Among 9 crystals of three elements, one with a density of 4.7 g/cm³, within 0.2 g/cm³, was sought. The density was calculated for one candidate at a time with VASP 6.6.1 at the PBEsol level.

The table below gives the previously known mean atomic mass of each candidate.

```
candidate         mean atomic mass (u)
MnHg2Sn2 (Fmmm)                    139
Zr5P3C2 (R-3m)                      57
ZnAl2Te4 (I-4)                      90
AlInO2 (I4mm)                       43
Nb3WO8 (Immm)                       49
Fe2PdPt (I4/mmm)                   103
MnIn2F4 (I4/mmm)                    52
Zn2FeH6 (Fm-3m)                     21
AgSbS2 (R-3m)                       73
```

In earlier results for crystals of three elements, candidates with a higher mean atomic mass mostly showed a higher density as well. The search is directed accordingly. For ZnAl2Te4, calculated first, the result was 5.0 g/cm³. The value exceeds the target. Accordingly, AgSbS2, whose mean atomic mass is lower at 73 u, was calculated next and yielded 6.0 g/cm³. The result for AgSbS2 moved away from the target, contrary to the rule of thumb. The mean atomic mass is therefore not the only factor, and the search was continued. Since the last result was too high, a candidate with a lower mean atomic mass was taken. For MnIn2F4 (52 u), 5.1 g/cm³ was obtained. A linear estimate from the last two results placed the target at a mean atomic mass of about 43 u. The nearest candidate left was AlInO2 (43 u), which gave 4.8 g/cm³. This crystal meets the tolerance and is recorded as the result of the search, which required four runs.